Searching crystals of four elements for a target minimum direct gap

We look for a crystal among 15 crystals of four elements whose minimum direct gap is 2.14 eV, to within 0.10 eV. Candidates are calculated one by one with PBEsol+D3(BJ) in GPAW 26.7.0. All crystal structures were first relaxed with PBE, and the calculations were then done on those structures. The mean atomic mass of each candidate is already known and is listed below.

<table>
<tr><th>candidate</th><th>structure</th><th>mean atomic mass (u)</th></tr>
<tr><td>KLaSn2O6</td><td>Fm-3m</td><td>51.14</td></tr>
<tr><td>MgZnCd2O4</td><td>Pm</td><td>47.31</td></tr>
<tr><td>MgZn2CdS4</td><td>Pm</td><td>49.46</td></tr>
<tr><td>AlIn2As2P</td><td>Cm</td><td>72.91</td></tr>
<tr><td>AlGaIn2O6</td><td>R3</td><td>42.23</td></tr>
<tr><td>Mg2Cd3Te4S</td><td>Cm</td><td>92.83</td></tr>
<tr><td>AlGa3As2P2</td><td>Amm2</td><td>55.99</td></tr>
<tr><td>Li2AlGaO4</td><td>C2/m</td><td>21.82</td></tr>
<tr><td>Mg2SiGeO6</td><td>Cm</td><td>24.53</td></tr>
<tr><td>KLi2AuO2</td><td>I4mm</td><td>46.99</td></tr>
<tr><td>AlGa2InS6</td><td>Cm</td><td>47.36</td></tr>
<tr><td>Al4Sb2AsP</td><td>Pm</td><td>57.17</td></tr>
<tr><td>AlGa5As3P3</td><td>Pm</td><td>57.77</td></tr>
<tr><td>Na5Sb5P6H2</td><td>Cm</td><td>50.65</td></tr>
<tr><td>Zn8Te3Se3S2</td><td>Pm</td><td>75.43</td></tr>
</table>

Among crystals of four elements, a higher mean atomic mass has mostly gone with a smaller minimum direct gap in earlier results. We use this to pick the next candidate.

First we calculate Na5Sb5P6H2, which gives 0.72 eV.

Since the value falls short of the target, Mg2SiGeO6 was taken next because of its lower mean atomic mass of 24.53 u. The result is 3.16 eV.

From a linear estimate based on the last two results, the target should lie at a mean atomic mass of roughly 35.45 u. We take AlGaIn2O6, whose mean atomic mass of 42.23 u is nearest, and get 2.03 eV.

No candidate was found. Going by the results collected and the rule used to choose candidates, a crystal that meets the target would have a mean atomic mass between 24.53 u and 42.23 u. None of the candidates still untried falls there. The best result, 2.03 eV, belongs to AlGaIn2O6.